At which pressure does RbScHf2O6 (Amm2) reach a lattice parameter a of 8.12 Å, within 0.01 Å? We determine this by PET-OMat-S calculations with UPET 0.3.1. For this question, only the settings 0, 2.5, 5 and 7.5 GPa are open to us in the runs.

The starting point is 2.5 GPa, with a result of 8.17 Å. Known from physics: pressure usually shortens the lattice parameters. With the current value too high, the search moves to 7.5 GPa and obtains 8.11 Å. The result is within the tolerance, which completes the search. In total we made two runs.